The biaxial strain in the (001) plane is sought at which Ba2LaCu3O7 (Pmmm) has a volume per atom of 13.214 Å³ within 0.030 Å³. Each run is a PBEsol calculation in VASP. Runs can be performed at -1.6, -0.8, 0, +0.8 and +1.6 % and at no other setting.

First run: 0 %, with 13.478 Å³.

With the value too high and given that stretching a crystal usually gives it more volume, the next run uses -1.6 %. It gives 13.230 Å³.

The result is within the tolerance, so the search stops here, after two runs.